We look for the biaxial strain in the (100) plane at which the volume per atom of GaB2P3 (Cmc2_1) reaches 14.77 Å³, within 0.04 Å³, using PBEsol in GPAW. We can run at -1.2, 0, +1.2 and +2.4 % only.

We start at 0 % and obtain 14.22 Å³. It is known that stretching a crystal usually gives it more volume. As the current value is too low, the search moves to +1.2 % and obtains 14.50 Å³. A straight line through the last two runs reaches the target at about +2.4 %. The nearest available setting is +2.4 %, which gives 14.78 Å³. This lies within the tolerance of the target, so the search ends after three runs.

The runs described above are listed below in the order they were made.

| strain (%) | volume per atom (Å³) |
|---|---|
| 0 | 14.22 |
| 1.2 | 14.50 |
| 2.4 | 14.78 |